Which of 11 point defects in crystals that contain aluminium has a substitution energy of 0.772 eV, within 0.090 eV? To answer this, candidates are calculated one after another using r2SCAN in the unnamed code.

The candidates and their distance to the site's neighbours, as obtained in earlier calculations, are tabulated below.

| candidate | crystal structure | defect | mean distance to neighbours (Å) |
|---|---|---|---|
| V2AlC | P6_3/mmc | B-doped, cell of 32 atoms | 2.0461 |
| ScZnAlO4 | R3m | In-doped, −3% biaxial strain in the (0001) plane, cell of 28 atoms | 2.1065 |
| Al8Mo3 | C2/m | In-doped, cell of 33 atoms | 2.8250 |
| AlNi | R-3m | Fe-doped, +1.6% biaxial strain in the (0001) plane, cell of 32 atoms | 2.6495 |
| Sc2AlSi2 | P4/mbm | Cd-doped, cell of 30 atoms | 2.6871 |
| TiAl6W | P4/mmm | Mo-doped, cell of 32 atoms | 2.7869 |
| MgAl2O4 | spinel | Zn-doped, cell of 56 atoms | 2.0352 |
| TiAl4Mo | Amm2 | Si-doped, cell of 36 atoms | 2.7893 |
| Al4As3P | Amm2 | Hg-doped, cell of 64 atoms | 2.5856 |
| Al3Ni2 | P-3m1 | Hg-doped, cell of 30 atoms | 2.7390 |
| Ti3Mn8Al | P3m1 | Zr-doped, cell of 36 atoms | 2.8330 |

In earlier work on point defects in crystals that contain aluminium, those with a larger distance to the site's neighbours were mostly found to have a lower substitution energy. Candidates are picked with this in mind.

Mo-doped TiAl6W is taken first, and its substitution energy is -0.681 eV. The value falls short of the target, so the next candidate should have a smaller distance to the site's neighbours. Hg-doped Al4As3P, at 2.5856 Å, gives 2.434 eV. Linear estimate from the last two results: distance to the site's neighbours about 2.6930 Å. Closest remaining candidate: Cd-doped Sc2AlSi2, at 2.6871 Å. Result: 0.425 eV. Drawing a straight line through the two latest results gives a distance to the site's neighbours of about 2.6696 Å. Fe-doped AlNi, with 2.6495 Å, is the nearest of those remaining and gives 0.773 eV. With this the search is complete after four runs: this is the crystal required.